Task: which of 8 crystals that contain fluorine has a band gap of 5.889 eV, within 0.300 eV? We calculate the band gap with AM05 in Elk 10.4.9, one candidate at a time. Structure relaxation was a separate step. It used another method, r2SCAN.

Below is the mean atomic mass of each candidate. These values are already known.

```
candidate         structure  mean atomic mass (u)
KPdF3      cubic perovskite                 40.50
KPtF3      cubic perovskite                 58.23
BaAsF                  Cmcm                 77.08
Li4ClF3               Pm-3m                 15.03
LiF               rock salt                 12.97
Li2ClF               P4/mmm                 17.08
NaNb4O5F             P4/mmm                 44.87
Li4Cl3F               Pm-3m                 19.14
```

For crystals that contain fluorine, earlier results show that a higher mean atomic mass mostly goes with a smaller band gap. We use this to pick the next candidate.

For KPdF3, the first candidate, the band gap is 0.000 eV.

The result is too low, so we go to a lower mean atomic mass. The next candidate is LiF (mean atomic mass 12.97 u). We get 9.323 eV.

From the last two points, a straight line suggests a mean atomic mass near 23.11 u. We take Li4Cl3F, which has 19.14 u. The result is 5.889 eV.

This matches the target of 5.889 eV. The search ends here.